# Solution: tuning the density of Ti3CN2 (P2_1/m) through the biaxial strain in the (001) plane

Here I determine the biaxial strain in the (001) plane at which Ti3CN2 (P2_1/m) reaches a density of 5.33 g/cm³, within 0.01 g/cm³, by calculation with PET-OMat-S in UPET 0.3.1. The settings available to me are -3, -2, -1 and 0 %, and nothing in between.

A first run at −1 % yields 5.25 g/cm³. So far the value is too low. From physics, stretching a crystal usually lowers its density. I therefore continue with −3 %, and the result is 5.40 g/cm³.

I draw a straight line through the last two results. It meets the target near −2.1 %, so I run at −2 %, the closest setting, and get 5.33 g/cm³. This is within the tolerance, so the search ends here after three runs.